This section looks for the pressure that brings the volume per atom of W2MoS9 (Cmmm) to 26.579 Å³ within 0.080 Å³. Each run is a PBE calculation in SIESTA 5.4.2. The available settings are 0, 1.5, 3 and 4.5 GPa. Nothing in between can be computed.

The first setting is 1.5 GPa, which gives 27.590 Å³.
It helps to remember that pressure lowers the volume per atom. Our value is too high, so 3 GPa is the next setting on the right side, and it gives 27.050 Å³.
A linear estimate from the last two runs points to about 4.3 GPa. We take 4.5 GPa, the closest available setting, and get 26.564 Å³.
That falls within the tolerance, so the search is finished.